The aim is to find the biaxial strain in the (001) plane at which the isotopically pure lattice thermal conductivity at 300 K of SrO (rock salt) reaches 13.85 W/(m K), within 0.02 W/(m K). Calculations with PBEsol in Quantum ESPRESSO 7.5 are used to answer this. Calculations are available only at -3, -2, -1 and 0 %, so the question can be answered only for these settings.

The first run, at 0 %, gives 12.16 W/(m K). Because the opening run at the extreme end of the range already produced a value below the target, the search could move in one direction only. At −2 % the result was 13.80 W/(m K).

Although the last step went the right way, it fell short, so the next run is made further on at −3 %. It yields 13.86 W/(m K). With this value inside the tolerance, no further runs are needed.